## Adjusting the pressure to reach a required density of Fe13Sn3 (Pm-3m)

A density of 8.543 g/cm³, within 0.030 g/cm³, is targeted for Fe13Sn3 (Pm-3m) by varying the pressure. All runs were made in MACE 0.3.16 with MACE-MPA-0. Calculations can be carried out at 0, 2.5, 5 and 10 GPa only.

At 0 GPa, a value of 8.465 g/cm³ is obtained.
The value so far is too low. Since pressure raises the density, the next run uses 5 GPa, which gives 8.720 g/cm³.
A linear estimate from the last two runs puts the target at about 1.5 GPa. The closest setting available, 2.5 GPa, was used and gives 8.596 g/cm³.
No available setting reaches the target of 8.543 g/cm³ within tolerance. It is bracketed by the neighbouring settings 0 GPa and 2.5 GPa, of which 2.5 GPa is closer, with 8.596 g/cm³. From a straight line between the two results, the target would be met at about 1.5 GPa.